Biaxial strain in the (001) plane as a control on the density of Ba2SrHfTi2O9 (Cmmm)

We want the density of Ba2SrHfTi2O9 (Cmmm) at 6.497 g/cm³, within 0.020 g/cm³. Calculations with r2SCAN in VASP 6.6.1 tell us which biaxial strain in the (001) plane achieves this. We restrict the search to -2, -1, 0, +1 and +2 %, since these are the only settings at which a run is possible.

Our first setting is 0 %. It gives 6.596 g/cm³. So far the result is too high. We know that stretching a crystal usually lowers its density. This points us to +2 %, and the run there gives 6.413 g/cm³. A linear estimate from the last two runs points to about +1.1 %. We run at +1 %, the closest setting we have, and get 6.504 g/cm³. This is within the tolerance, so the search stops here.

The table below lists every run described above, in the order in which we made them.

```json
[
  {"strain (%)": 0, "density (g/cm³)": 6.596},
  {"strain (%)": 2, "density (g/cm³)": 6.413},
  {"strain (%)": 1, "density (g/cm³)": 6.504}
]
```